Sought: the strain along [0001] under uniaxial stress at which CdHgTeS (P3m1) has a volume per atom of 30.35 Å³, within 0.01 Å³. Calculated with r2SCAN+SOC in the unnamed plane-wave code. Runs are possible only at the following settings: -0.5, 0, +0.5 and +1 %.

First run at 0 %: 30.30 Å³. So far the result is too low, and because stretching a crystal usually gives it more volume, the search moves to +0.5 %: 30.35 Å³. The result is within the tolerance, and the search stops.